**The thickness of a film with (001) faces at which ScAs (rock salt) reaches a target work function**

The question here is which thickness of a film with (001) faces sets the work function of ScAs (rock salt) to 4.292 eV, within 0.009 eV, and we answer it with SOGGA calculations in VASP. Calculations are possible at 8.1, 10.8, 13.5 and 16.2 Å and at no intermediate or further settings.

A first calculation at 8.1 Å gives 4.157 eV. A first result below the target at the outermost setting leaves only one direction open. The search therefore turns to 13.5 Å and finds 4.308 eV.

The runs at 8.1 Å and 13.5 Å enclose the target. A run at 10.8 Å, between them, yields 4.286 eV. The value falls within the tolerance, and the search concludes here.